**Screening crystals that contain lithium by formation energy**

The question is which of 14 crystals that contain lithium has a formation energy of -0.8692 eV/atom, within 0.1000 eV/atom. The formation energy is calculated with PBEsol in VASP, one candidate at a time. For each candidate the volume per atom is already known from earlier calculations, and these values are collected in the following table.

| candidate | structure | volume per atom (Å³) |
|---|---|---|
| LiCoO2 | P6_3mc | 7.970 |
| Li2IrMoO6 | R3 | 9.941 |
| Li4Zn3CdAs4 | P-43m | 17.765 |
| LiBiSe2 | P4mm | 24.316 |
| LiCu2SbS4 | I-42m | 19.712 |
| Li4SiSnP4 | Amm2 | 17.858 |
| Li3Ti2Ir3B | R3m | 12.595 |
| LiZr2BiO6 | R3 | 13.064 |
| LiLaW2Se8 | I-4 | 26.401 |
| KLiH2S2 | P-4m2 | 19.404 |
| LiCdO2 | R-3m | 10.831 |
| LiF | wurtzite | 9.976 |
| LiAlS2 | Pmmm | 21.002 |
| SrLi2TaNbO7 | Cmcm | 11.739 |

For crystals that contain lithium, earlier calculations indicate that where the volume per atom is larger, the formation energy is mostly higher as well. This trend steers the search.

Starting with LiLaW2Se8, the calculation gives -0.5262 eV/atom. That is too high, so a crystal with a smaller volume per atom is chosen next: LiBiSe2, whose volume per atom is 24.316 Å³. It gives -0.6584 eV/atom. A linear estimate through the previous two points places the target at a volume per atom near 20.991 Å³. Of the untried candidates, LiAlS2 with 21.002 Å³ lies closest and comes out at -0.8872 eV/atom. This meets the target of -0.8692 eV/atom within the tolerance, so this crystal is the match, after three runs.